Ag5Cl4F (I4/mmm): choosing the biaxial strain in the (001) plane to reach a given density

At what biaxial strain in the (001) plane does the density of Ag5Cl4F (I4/mmm) come to 5.63 g/cm³, within 0.01 g/cm³? Calculations with PET-OMAD-S in UPET 0.3.1 provide the answer. Only a fixed set of settings could be run, namely -1.2, 0, +1.2 and +2.4 %.

At 0 %, the first calculation yielded 5.70 g/cm³.
It is known that stretching a crystal usually lowers its density. Because the current value was too high, this pointed to +2.4 % as the next setting, and the run there gave 5.55 g/cm³.
A straight line through the last two runs reaches the target at about +1.1 %. The nearest available setting is +1.2 %, and it gave 5.63 g/cm³.
The result meets the target of 5.63 g/cm³ within the tolerance, which ended the search after three runs.